**Search over pressure for a set density of Pb2TeSe (P4/mmm)**

The question is which pressure brings the density of Pb2TeSe (P4/mmm) to 7.931 g/cm³, within 0.020 g/cm³. Calculations with PBE in CP2K answer it. The available settings are 0, 1, 2 and 3 GPa. No others can be run.

First setting: 0 GPa. Result: 7.753 g/cm³. The value so far is too low. It is known that pressure raises the density. This points to 1 GPa. The run there gave 7.930 g/cm³. This matches the target within the tolerance. The search ends here.